For Li2TaNbO6 (R3), the pressure is varied until the change in volume per atom comes to -3.012 % within 0.200 %. Runs use MACE with MACE-MPA-0+D3(BJ). Runs are possible only at 2, 4, 6 and 8 GPa.

Run 1 at 2 GPa: -1.586 %.
The value from the first run, made at an end of the range, is too high. The settings left all lie on one side. The next run uses 4 GPa and yields -3.015 %.
This is within the tolerance, so the search ends.